### Change in volume per atom of ZrAl3 (I4/mmm) as a function of pressure

Target: a change in volume per atom of −6.3 % for ZrAl3 (I4/mmm), within 0.2 %. Variable: pressure. Method: r2SCAN in VASP. Runs can be made only at 2, 4, 6 and 8 GPa. Settings in between cannot be run.

Start at 4 GPa. Result: −3.3 %. A second run is needed to find the direction, since the value is too high. At 6 GPa it gives −4.8 %. By a linear estimate the target lies near 8.0 GPa. The nearest setting available is 8 GPa. Result: −6.2 %. The result is close enough to the target −6.3 %. No further run is needed.